# Finding the biaxial strain in the (001) plane that sets the density of Al4N3F3 (C2)

We wish to know the biaxial strain in the (001) plane at which the density of Al4N3F3 (C2) comes to 3.399 g/cm³, give or take 0.010 g/cm³. Calculations with PBE, carried out in GPAW, will settle the question. Runs are available at -2, -1, 0, +1 and +2 % only, so the answer must be sought among these settings.

The opening run is made at 0 %, and it returns 3.442 g/cm³. Our value is too high at this stage. Since stretching a crystal usually lowers its density, the next setting to try is +1 %, and it gives 3.393 g/cm³.

The value is now close enough to 3.399 g/cm³, and no further runs are needed. By interpolation between the runs made, the value would equal 3.399 g/cm³ at roughly +0.88 %.